### Searching crystals that contain vanadium for a chosen net spin moment per atom

Using WC in Quantum ESPRESSO, we calculate the net spin moment per atom of 8 crystals that contain vanadium one at a time until one reaches 0.23 μB, within 0.01 μB. The structures used here had previously been relaxed with PBE.

Earlier calculations provide the density of states near the Fermi level for all of the candidates, summarised in the table that follows.

```
candidate  structure  DOS within 0.2 eV of the Fermi level (states/eV per atom)
VO2         P4_2/mnm                                                        0.5
V6CoCu         P-6m2                                                        1.5
VAlBi         P3_112                                                        0.6
Li2VTe2        P-4m2                                                        0.5
VWN2          P4/mmm                                                        0.7
TaVSe4          Cmmm                                                        0.7
TaV2MoO6          R3                                                        0.4
VO2           rutile                                                        0.5
```

Among crystals that contain vanadium, a higher density of states near the Fermi level has mostly gone together with a smaller net spin moment per atom in earlier results, and the search makes use of this.

The first candidate is VO2 (P4_2/mnm), and its net spin moment per atom comes out as 0.33 μB. This is too high, so a crystal with a higher density of states near the Fermi level is chosen next: VWN2, with a density of states near the Fermi level of 0.7 states/eV per atom. It gives 0.23 μB. The search thus ends with this crystal, which matches the target of 0.23 μB within the tolerance. In total it took two runs.